At which strain along [0001] under uniaxial stress does the maximum atomic spin moment of CoIr2Ru2 (R3m) come to 1.382 μB, within a tolerance of 0.010 μB? Calculations with PBEsol, carried out in VASP 6.6.1, are used to answer this. Runs were possible at 0, +1.5, +3 and +4.5 % only, and the discussion below is confined to these settings.

The first calculation, at 0 %, gives 1.325 μB. An extreme setting was chosen for the first run, and the result falls short of the target. Consequently the search is confined to one side of the range. The next run, at +3 %, returns 1.452 μB.

The straight line defined by the last two results crosses the target at roughly +1.3 %. The run at +1.5 %, the nearest setting, gives 1.385 μB. The deviation from the target is within the tolerance. The search is accordingly complete after three runs.